The target is a mean nearest-neighbour distance of 1.93 Å, within 0.04 Å, and the candidates are 16 crystals that contain zirconium. Calculations with revPBE in GPAW are run for one candidate after another. The mean atomic mass of each candidate is already known and is listed below.

| candidate | mean atomic mass (u) |
|---|---|
| Zr3N4 (Fd-3m) | 47 |
| ZrSiO4 (I4_1/amd) | 31 |
| ZrN (rock salt) | 53 |
| ZrSe (NiAs type) | 85 |
| ZrO2 (P4_2/nmc) | 41 |
| ZrSiO4 (Cmmm) | 31 |
| ZrMoC2 (P4/mmm) | 53 |
| ZrCu (CsCl type) | 77 |
| ZrAs (zinc blende) | 83 |
| Zr6AlSiC4 (P-6m2) | 54 |
| ZrGeO4 (P-4m2) | 38 |
| CaZrO3 (cubic perovskite) | 36 |
| PbZrO3 (cubic perovskite) | 69 |
| ZrMoN2 (P-6m2) | 54 |
| Zr4CN3 (Pm-3m) | 52 |
| ZrAs (P6_3/mmc) | 83 |

In earlier results for crystals that contain zirconium, the mean nearest-neighbour distance mostly rises with the mean atomic mass, so that a higher mean atomic mass goes with a larger mean nearest-neighbour distance. The candidates are chosen accordingly.

Starting with ZrSe, the calculated mean nearest-neighbour distance is 2.77 Å. To bring the value down, the next candidate should have a lower mean atomic mass. The choice is ZrGeO4, at 38 u, which gives 1.96 Å. That meets the target of 1.93 Å within the tolerance, and the search stops after two runs.